Which of 12 crystals that contain sulfur has a band gap of 2.175 eV, within 0.100 eV? We compute the band gap one candidate at a time with TASK in GPAW. All crystal structures had been relaxed with r2SCAN before these calculations. Each candidate with its known mean atomic mass:

\begin{tabular}{lr}
\hline
candidate & mean atomic mass (u) \\
\hline
AlAgS2 (R-3m) & 49.7 \\
ZnCd4Se2S3 (Imm2) & 76.9 \\
Zn5HgTe5S (P3m1) & 99.8 \\
Ca2SeS (P-4m2) & 47.8 \\
HfTiSn2S8 (C2/m) & 60.0 \\
Ag2S (Cmcm) & 82.6 \\
Be2SeS (P-4m2) & 32.3 \\
MgCdSeS (Pmm2) & 61.9 \\
Cd2SeS (Cm) & 84.0 \\
Zn5PbTe5S (P3m1) & 100.3 \\
MgWS4 (P2/c) & 56.1 \\
SrS (rock salt) & 59.8 \\
\hline
\end{tabular}

Following earlier results for crystals that contain sulfur, in which a higher mean atomic mass mostly came with a smaller band gap, the choice is made accordingly.

Starting with SrS, the band gap comes out as 4.051 eV. Since the value is too high, we pick Cd2SeS with its higher mean atomic mass (84.0 u) and obtain 2.266 eV. That matches 2.175 eV within tolerance, and this crystal is the one looked for, found after two runs.